Finding the thickness of a film with (001) faces that gives HfC (rock salt) a chosen surface energy

For HfC (rock salt), what thickness of a film with (001) faces gives a surface energy of 2.114 J/m² within 0.006 J/m²? Calculations with LDA, done in VASP, will tell us. Keep in mind that the search is limited to the settings 4.6, 6.9, 9.2 and 11.4 Å, because runs can only be carried out at these.

A first run at 4.6 Å returns 2.240 J/m². We started at the edge of the range of settings. That result was too high, which left only the settings on one side as candidates. Of these, 6.9 Å came next, with a result of 2.150 J/m².

That was a step the right way, yet too small. The next run is further on, at 9.2 Å, and it yields 2.140 J/m². We are closer but not there yet. Continuing in the same direction to 11.4 Å, we find 2.115 J/m². That is close enough to the target of 2.114 J/m², and no further runs were needed. In total the search took four runs.